Tuning the volume per atom of SiGe (zinc blende) by pressure

This search finds the pressure for which SiGe (zinc blende) reaches a volume per atom of 22.007 Å³, with a tolerance of 0.070 Å³. Runs use PBE in CP2K. Permitted settings for the runs are 0, 2, 4 and 6 GPa. Intermediate values are not available.

The first run, at 6 GPa, gives 20.532 Å³. Pressure lowers the volume per atom. As the value is too low, 2 GPa is the next setting to try. It gives 21.456 Å³. From a straight line through the last two points, the target lies near -0.4 GPa. At 0 GPa, the nearest setting, the result is 22.002 Å³. That meets the target within the tolerance. The search stops here after three runs.